## Matching a set electron affinity within films that contain nickel

Question: which of 9 films that contain nickel has an electron affinity of 4.10 eV, within 0.08 eV? We calculate the electron affinity with PBE in the unnamed code, one candidate at a time. Here is the mean nearest-neighbour distance of each candidate, known from earlier calculations:

```json
[
  {"candidate": "HfTiNi2Sn2(110)", "crystal structure": "Pmn2_1", "film": "3.8 Å", "mean nearest-neighbour distance (Å)": 2.424},
  {"candidate": "La2NiSnO6(010)", "crystal structure": "P2_1/c", "film": "8.7 Å", "mean nearest-neighbour distance (Å)": 2.102},
  {"candidate": "Sr2NiMoO6(100)", "crystal structure": "I4/m", "film": "11.1 Å", "mean nearest-neighbour distance (Å)": 2.000},
  {"candidate": "Sr2NiWO6(100)", "crystal structure": "I4/m", "film": "11.2 Å", "mean nearest-neighbour distance (Å)": 2.004},
  {"candidate": "Rb2NiTe2(010)", "crystal structure": "Immm", "film": "8.2 Å", "mean nearest-neighbour distance (Å)": 2.909},
  {"candidate": "Zn4NiO5(10-10)", "crystal structure": "–", "film": "14 Å, Ni at the surface", "mean nearest-neighbour distance (Å)": 1.948},
  {"candidate": "TiNiO3(10-11)", "crystal structure": "R-3", "film": "8.4 Å", "mean nearest-neighbour distance (Å)": 1.868},
  {"candidate": "Ni2O3(0001)", "crystal structure": "R-3c", "film": "8.8 Å", "mean nearest-neighbour distance (Å)": 1.869},
  {"candidate": "Y2Ni2BiSb(11-20)", "crystal structure": "R3m", "film": "9.1 Å", "mean nearest-neighbour distance (Å)": 2.658}
]
```

Earlier results for films that contain nickel show that those with a larger mean nearest-neighbour distance mostly have a smaller electron affinity. That guides the choice here. Ni2O3(0001) first. Its electron affinity is 5.15 eV. Too high. So next a crystal with a larger mean nearest-neighbour distance: HfTiNi2Sn2(110), whose mean nearest-neighbour distance is 2.424 Å. It gives 4.12 eV. This crystal meets the condition, and the search ends here.